Matching a target volume per atom in SnTe (rock salt) by varying the share of Sn replaced by Pb

The task is set for SnTe (rock salt). At which share of Sn replaced by Pb does its volume per atom come to 34.19 Å³, within 0.10 Å³? Calculations with PBE in VASP 6.6.1 are used to answer this. No settings other than 0, 25, 50, 75 and 100 % can be used for the runs.

The first run is made at 100 %. It gives 35.42 Å³. Too high a value was returned by the first run. That run had been made at an extreme setting. For this reason the remaining candidates all lie on one side, and 50 % is taken next. The result is 34.20 Å³. This is within the tolerance, and the search ends.